Among 9 crystals of space group C2/m that contain carbon, a crystal with a shear modulus of 153.78 GPa, within 6.00 GPa, is sought. Each candidate is calculated in turn with PET-OMAD-S using UPET.

Values of volume per atom for all candidates are available from previous calculations:

\begin{tabular}{lr}
\hline
candidate & volume per atom (Å³) \\
\hline
CaMgC2N4 & 12.48 \\
Zr6C5 & 13.99 \\
Ca2MgC3N6 & 13.00 \\
Zr2Hf5C7 & 12.38 \\
Zr6CN5 & 11.94 \\
Hf3CN2 & 11.66 \\
Hf6C5 & 13.43 \\
Ti6C5 & 10.87 \\
Hf4CN3 & 11.58 \\
\hline
\end{tabular}

As a guide, earlier data on crystals of space group C2/m that contain carbon show that the shear modulus is mostly lower for those whose volume per atom is larger.

The search starts with CaMgC2N4, which gives 23.44 GPa.

Too low. Moving to a smaller volume per atom, the next candidate is Ti6C5 (10.87 Å³), with a result of 149.95 GPa.

This crystal therefore meets the criterion, and the search stops after two runs.